The search is for a crystal among 11 crystals of three elements whose effective electron mass is 0.661 mₑ, within 0.070 mₑ. Candidates are calculated one at a time with PBEsol in SIESTA 5.4.2.

From earlier calculations, the minimum direct gaps of the candidates are as follows.

| candidate | structure | minimum direct gap (eV) |
|---|---|---|
| La2Br3F3 | P-6 | 3.515 |
| BiPS4 | I-4 | 1.224 |
| B5SbAs4 | R3m | 1.797 |
| NaScSe2 | R-3m | 1.914 |
| CdTiO3 | R-3 | 3.103 |
| Ta2PbO6 | P-31m | 3.075 |
| Li4AgCl5 | I4/mmm | 4.056 |
| Li4ZnP2 | R-3m | 1.720 |
| Cs2PdF6 | Fm-3m | 2.274 |
| Ga3InP4 | P3m1 | 0.831 |
| In5B3N8 | Cmm2 | 0.533 |

Previous results for crystals of three elements show minimum direct gap and effective electron mass rising mostly together, those with a larger minimum direct gap having a larger effective electron mass. This guides the selection.

For CdTiO3, the first candidate, the calculated effective electron mass is 1.964 mₑ. To bring the value down, a crystal with a smaller minimum direct gap is needed. Li4ZnP2, with 1.720 eV, gives 0.503 mₑ. The last two results, joined by a straight line, point to a minimum direct gap of about 1.870 eV. The next candidate is NaScSe2, whose minimum direct gap of 1.914 eV comes closest, and it gives 0.641 mₑ. This crystal meets the target, and the search ends after three runs.